Among 15 crystals of three elements, we look for one with an elastic constant C11 of 429.79 GPa, to within 20.00 GPa. Each candidate is calculated in turn, with PET-MAD-S 1.6 in UPET. We start from known values. Earlier calculations give the following volumes per atom:

| candidate | structure | volume per atom (Å³) |
|---|---|---|
| KInSn | half-Heusler | 33.6 |
| Si5Ge6Sn | P3m1 | 22.5 |
| NbAl6W | P4/mmm | 15.2 |
| Al2TeC | R3m | 19.2 |
| Ti4NbN5 | R-3m | 9.8 |
| Ga2CS | R-3m | 13.1 |
| Al4PN3 | P-43m | 12.6 |
| AlCu2Ag | F-43m | 13.6 |
| ZrHfN2 | P4/mmm | 11.9 |
| Pd6Si2Ge | P-6 | 14.4 |
| Ag2AuSn | F-43m | 19.0 |
| In5As4P | R3m | 27.9 |
| Ni2NF | P-4m2 | 10.2 |
| Ta4CN2 | I4/mmm | 12.0 |
| LiIn2Cd | F-43m | 22.3 |

Among crystals of three elements, a larger volume per atom mostly goes with a lower elastic constant C11, according to earlier results. That helps us pick the next candidate. The first candidate, ZrHfN2, comes out at 378.44 GPa. Below the target, so we choose Ti4NbN5, whose volume per atom of 9.8 Å³ is smaller, and obtain 432.25 GPa. So this is the crystal we wanted, and the search ends here.